### Determination of the strain along [0001] under uniaxial stress that gives AlInCdO4 (R3m) a specified band gap

Calculations with PBE+D3 in SIESTA are used to find the strain along [0001] under uniaxial stress at which the band gap of AlInCdO4 (R3m) comes to 0.844 eV, to within 0.010 eV. The geometries were not optimized with the present method. They had been relaxed with PBE in advance. Calculations are available only at -2, -1, 0, +1 and +2 %.

A first calculation at 0 % yields 0.891 eV. Since the result exceeds the target and the direction of the dependence is not yet known, a further run follows at +2 %. The result there is 0.797 eV. The last two results, joined by a straight line, point to about +1.0 %. The nearest available setting is used, at +1 %, and gives 0.843 eV. This satisfies the tolerance. The search therefore ends, having required three runs in total.